Selecting among crystals that contain zinc by their band gap

The question here is which of 14 crystals that contain zinc has a band gap of 0.59 eV to within 0.07 eV. We calculate the band gap candidate by candidate with LDA, using CP2K 2026.2.

The following table collects the mean nearest-neighbour distance for each candidate, as obtained in earlier calculations.

```
candidate	structure	mean nearest-neighbour distance (Å)
ZnCd2S3	Cmc2_1	2.3712
CaZnO2	Cmmm	2.0200
Zn5CdSb4	P-42m	2.6812
ZnSnTe2	P-4m2	2.7338
Zn2CdHgSeS3	Pm	2.3825
Zn3HgTe3S	Pmm2	2.4819
ZnGa2Te4	I-4	2.6195
Zn5Te4S	R3m	2.5131
Zn3HgTe2Se2	P3m1	2.5176
ZnCd3Te4	P-4m2	2.7298
MgZn3O4	R3m	1.9546
Zn5CdS2O4	P3m1	2.0318
Mg2ZnC3N6	C2/m	1.4609
Zn3Bi2	Pn-3m	2.7668
```

In earlier results for crystals that contain zinc, candidates with a larger mean nearest-neighbour distance mostly had a smaller band gap, so we let the mean nearest-neighbour distance steer the search.

For ZnSnTe2, the first candidate, we obtain 0.00 eV.

The value lies below the target, so we move to Zn3HgTe3S, whose smaller mean nearest-neighbour distance of 2.4819 Å should help. It gives 0.55 eV.

The result falls within the tolerance, so this is the crystal the search was after.